This memo describes a search for the strain along [110] under uniaxial stress at which Ca2SiO4 (I4/mmm) has a minimum optical phonon frequency of 181 cm⁻¹, with a tolerance of 1 cm⁻¹. The calculations use PBEsol in VASP 6.6.1. Only the following settings can be evaluated: 0, +0.8, +1.6 and +2.4 %.

An initial run is made at +0.8 % and gives 188 cm⁻¹.

The result lies above the target. To establish the direction, a second run is carried out at 0 %, which yields 195 cm⁻¹.

Using a linear estimate from the last two runs, the target lies at about +1.60 %. The nearest available setting, +1.6 %, gives 182 cm⁻¹.

This is within the tolerance of the target, and the search ends.